**Effect of biaxial strain in the (10-10) plane on the band gap of ScInO3 (P6_3/mmc)**

Target: a band gap of 2.234 eV for ScInO3 (P6_3/mmc), within 0.008 eV. Setting varied: biaxial strain in the (10-10) plane. Method: PBEsol in GPAW 26.7.0. Values are available at -3, -1.5, 0, +1.5 and +3 %. Other settings have no entries.

The first run, at 0 %, gives 2.339 eV.

The result is above the target. A second run at -3 % shows the direction. It gives 2.399 eV.

Wrong direction. A run at +1.5 %, on the other side, gives 2.290 eV.

Drawing a straight line through the last two results puts the target near +3.8 %. The closest setting we can use is +3 %. The result is 2.233 eV.

The target is met within the tolerance. The search ends after four runs.